The task was to identify, among 10 crystals that contain zinc, a crystal with a mean nearest-neighbour distance of 1.78 Å ± 0.03 Å. I calculated candidates one by one using SevenNet-l3i5 in SevenNet.

Known mean atomic mass of the candidates:

| candidate | mean atomic mass (u) |
|---|---|
| Mg4Zn3O7 (Cm) | 28.95 |
| Mg3ZnO4 (R-3m) | 25.29 |
| ZnGeP2 (I-42d) | 49.99 |
| Mg3Zn2CdTe6 (Pm) | 90.14 |
| ZnSnAs2 (P-4m2) | 83.48 |
| Zn4HgTe2Se3 (R3m) | 95.42 |
| Mg4ZnCd2O7 (Cm) | 35.67 |
| Zn2Si2C3 (R3m) | 31.85 |
| MgZnSi2O6 (Cm) | 24.18 |
| Ba3ZnP2O (P4/mmm) | 79.33 |

To choose among the candidates, I rely on earlier results for crystals that contain zinc, which show that those with a higher mean atomic mass mostly have a larger mean nearest-neighbour distance.

My first calculation was for Zn2Si2C3. It gave 1.92 Å. To bring the value down, I picked Mg3ZnO4, with a lower mean atomic mass (25.29 u), and got 2.13 Å. The result for Mg3ZnO4 moved away from the target, against the rule of thumb, so mean atomic mass alone does not settle the matter. I continued the search. Since the value exceeds the target, I took MgZnSi2O6, whose mean atomic mass is lower at 24.18 u. The result was 1.78 Å. With this result inside the tolerance, I have found the crystal, after three runs.